Among 11 crystals that contain indium, one with a minimum direct gap of 1.5 eV, within 0.1 eV, is sought. Candidates are calculated one at a time with PBEsol+D3 in GPAW. The structures were relaxed beforehand with PBEsol. The mean atomic mass of each candidate is already known:

```
candidate   structure  mean atomic mass (u)
AlGaInAs3        Imm2                 72.72
AlInO3       P6_3/mmc                 37.96
GaInP2          I-42d                 61.62
Al7InN8            Cm                 25.98
In2Te3         I4_1md                122.49
InS              Pnnm                 73.44
LiInSe2        Pna2_1                 69.93
Al2GaInN4        P3m1                 36.82
GaInO3           C2/m                 46.51
Mg2Al3InO8         Cm                 26.60
InSe             Pnnm                 96.90
```

For crystals that contain indium, earlier results link a higher mean atomic mass to lower values of minimum direct gap in most cases, which guides the choice of candidate. The search starts with Mg2Al3InO8: 3.1 eV. This is more than the target, which points toward a higher mean atomic mass. InSe, with 96.90 u, gives 1.0 eV. The last two results, joined by a straight line, suggest a mean atomic mass of about 80.16 u. Among the rest, InS (73.44 u) is nearest. It gives 1.5 eV. Being close enough to 1.5 eV, this crystal ends the search.